**Selection from crystals that contain hydrogen by density**

Calculations with MACE-MPA-0 in MACE were used to find, among 10 crystals that contain hydrogen, one whose density is 17.4 g/cm³, within 0.2 g/cm³. One candidate was calculated at a time. Below, each candidate is given with its mean atomic mass, which was known in advance.

| candidate | structure | mean atomic mass (u) |
|---|---|---|
| NaHO | Pbcm | 13 |
| Mg2GeH2O5 | Imm2 | 20 |
| TaHO3 | R-3c | 46 |
| KLuZnH6 | P3m1 | 32 |
| CrInH2O4 | Pm | 29 |
| Ga2P3H3O9 | P6_3/m | 22 |
| Ba2H3NO6 | P-62m | 32 |
| YH3O3 | P6_3/m | 20 |
| TiTeH2O6 | R-3 | 27 |
| PtH | rock salt | 98 |

In the search, use was made of earlier results for crystals that contain hydrogen, which show that a higher density is mostly found together with a higher mean atomic mass.

The search was started with CrInH2O4, which gave 5.2 g/cm³.

Too low, so the search moved to a higher mean atomic mass, choosing PtH at 98 u. It gave 17.5 g/cm³.

The tolerance is met, so this is the crystal that was being looked for.